Which of the crystals that contain zinc comes closest to the wanted maximum zone-centre phonon frequency without LO shift

The goal is a crystal with a maximum zone-centre phonon frequency without LO shift of 204 cm⁻¹, within 10 cm⁻¹, from among 13 crystals that contain zinc. Each candidate is computed separately using MACE-MPA-0 in MACE 0.3.16.

Earlier calculations provide the following volume per atom for the candidates.

| candidate | structure | volume per atom (Å³) |
|---|---|---|
| MgZn5S6 | R3 | 20.7 |
| ZnGeO2 | P3m1 | 14.9 |
| ZnHg2S3 | P3m1 | 24.7 |
| Mg7ZnSe8 | Cmmm | 20.7 |
| MnZnSe2 | P-6m2 | 23.7 |
| Li2ZnSiSe2S2 | C2 | 21.2 |
| MgZn5Se6 | P3m1 | 24.3 |
| Zn7CuO8 | Amm2 | 12.4 |
| Ca3ZnO4 | Imm2 | 15.7 |
| ZnIn2O4 | spinel | 13.2 |
| Mg2ZnHgS4 | Cm | 21.6 |
| LiZn3SbO6 | R-3c | 12.1 |
| Mg6ZnS7 | R-3m | 17.6 |

Earlier results for crystals that contain zinc show that those with a larger volume per atom mostly have a lower maximum zone-centre phonon frequency without LO shift. This guides the choice.

The search starts with Mg7ZnSe8, which gives 299 cm⁻¹. The value lies above the target. Next comes MnZnSe2, which has a larger volume per atom, namely 23.7 Å³, and gives 204 cm⁻¹. This crystal fulfils the condition. The search ends after two runs.